### Search among crystals of three elements for a target Young's modulus

Among 9 crystals of three elements, one with a Young's modulus of 44 GPa within 4 GPa is searched for. Each candidate is calculated in turn with SevenNet-0+D3(BJ) using SevenNet 0.13.0.

The volume per atom of each candidate is known from earlier calculations and is listed below.

```
candidate     structure  volume per atom (Å³)
In2CdO4          spinel                14.229
HfSnCl8              P2                26.525
ZnSnN2           P2_1/c                14.286
BiSbTe3            P2/m                32.469
ZrCdO3              R3c                13.290
MgMnS2            P-4m2                21.500
Ga8Se5S3           P3m1                23.622
TiNiSn     half-Heusler                16.878
GaInS2            P-6m2                23.698
```

In choosing among the candidates, use is made of the observation that, for crystals of three elements, a larger volume per atom mostly goes with a lower Young's modulus. A Young's modulus of 81 GPa is obtained for TiNiSn, the first candidate. This is too high, so a crystal with a larger volume per atom is taken next: MgMnS2, with 21.500 Å³. It gives 47 GPa. With two runs made in total, this crystal is identified as the one sought.